**Density of CsSb2Se6 (Fd-3m) as a function of pressure**

At which pressure does the density of CsSb2Se6 (Fd-3m) reach 5.15 g/cm³, within 0.03 g/cm³? We answer this with CHGNet 0.3.0 calculations in the chgnet package. The accessible settings are restricted to 0, 1.5, 3 and 4.5 GPa.

The run at 1.5 GPa returns 4.89 g/cm³. Because pressure raises the density, a value that is too low points to 4.5 GPa. It gives 5.30 g/cm³. The linear estimate is about 3.4 GPa. Its nearest available setting, 3 GPa, returns 5.14 g/cm³. This is within tolerance of the target, and no further runs are needed.